Goal: among 13 crystals of space group P2_1/m, find one whose band gap is 0.9 eV within 0.2 eV. Calculations use LDA in Quantum ESPRESSO, one crystal at a time. We already have the formation energy of every candidate from earlier calculations. The table shows them.

| candidate | formation energy (eV/atom) |
|---|---|
| In2TeS | -0.3506 |
| Ni4SiGe3 | -0.4302 |
| ZrTiSi2 | -0.9089 |
| TiVCo2Si2 | -0.8099 |
| Mg2ZnO3 | -2.5835 |
| PbSeO3 | -1.2857 |
| PbSO3 | -1.6129 |
| Hf2GeN4 | -1.2810 |
| AgBiO2 | -0.9569 |
| Al4CoNi3Si4 | -0.5083 |
| GeSn2N4 | -0.0628 |
| K4I2BrCl | -1.8970 |
| LaYO3 | -3.8319 |

Among crystals of space group P2_1/m, formation energy and band gap mostly move in opposite directions: a higher formation energy tends to mean a smaller band gap. This guides our choice.

We start with PbSO3, which gives 3.4 eV. Since the result is too high, the next candidate has a higher formation energy: In2TeS, at -0.3506 eV/atom, giving 0.2 eV. From the last two results, a straight line gives about -0.6267 eV/atom for the formation energy. We take Al4CoNi3Si4 (-0.5083 eV/atom) and get 0.0 eV. Al4CoNi3Si4 does not follow the rule of thumb and lands further off. The formation energy is not the whole story. We go on. Since the result is too low, the next candidate has a lower formation energy: AgBiO2, at -0.9569 eV/atom, giving 1.0 eV. This crystal is the one we were looking for.